Choice of biaxial strain in the (001) plane for a set mean nearest-neighbour distance of Sr2CuO3 (Immm)

The question is at which biaxial strain in the (001) plane the mean nearest-neighbour distance of Sr2CuO3 (Immm) reaches 2.115 Å, within 0.001 Å. Calculations with PBEsol in VASP 6.6.1 answer it. Runs are available only at the following settings: 0, +0.5, +1 and +1.5 %.

The first run, at +0.5 %, gives 2.118 Å. The target is lower. With one run only, the way to go is unclear. The next run is at +1 %. It gives 2.115 Å. This value counts as a match for the target of 2.115 Å. The search ends here.